The task is to find, among 15 crystals of space group P-43m that contain selenium, a crystal whose minimum direct gap is 2.58 eV within 0.09 eV. Each candidate is calculated in turn with HSE06@PBE, using GPAW. It should be borne in mind that the atomic positions and cell shapes come from a prior relaxation with PBEsol. Each candidate's mean atomic mass is available in advance, and the values are set out below.

| candidate | mean atomic mass (u) |
|---|---|
| Rb4ZrSe4 | 83.22 |
| BaNa3LuSe4 | 77.46 |
| Na2Cd3Se4 | 77.68 |
| Be4TeSe3 | 50.07 |
| Na3CaLuSe4 | 66.66 |
| Zn4TeSe3 | 78.25 |
| Cd4TeSe3 | 101.77 |
| Cd4Te3Se | 113.93 |
| Zn3CdSe4 | 78.05 |
| Mg3Ag2Se4 | 67.17 |
| Zr3HfSe8 | 90.33 |
| Mg4TeSe3 | 57.72 |
| Cd4SeS3 | 78.10 |
| Na3CaYSe4 | 57.09 |
| Na3CaBiSe4 | 70.43 |

Earlier results for crystals of space group P-43m that contain selenium show that those with a higher mean atomic mass mostly have a smaller minimum direct gap. We use this to guide the choice.

1. Starting with Cd4SeS3, the calculation gives 1.82 eV.
2. To bring the value up, we move to Na3CaLuSe4, whose mean atomic mass of 66.66 u is lower. Its result is 3.56 eV.
3. A linear estimate from the last two results points to a mean atomic mass of roughly 73.10 u. Among those not yet tried, Na3CaBiSe4 lies nearest with 70.43 u, and we obtain 2.53 eV.

With this result we have found the crystal sought, and the search ends.